The aim is a mean nearest-neighbour distance of 2.794 Å (tolerance 0.001 Å) for CdTe (zinc blende), to be reached by varying the biaxial strain in the (001) plane. Calculations use LDA in SIESTA. No setting other than 0, +1, +2 and +3 % can be sampled.

A first calculation at 0 % returns 2.783 Å. +2 % is chosen next because the value is too low and stretching a crystal usually moves its atoms apart. This run gives 2.794 Å. The result is close enough to the target of 2.794 Å, so no further runs are needed.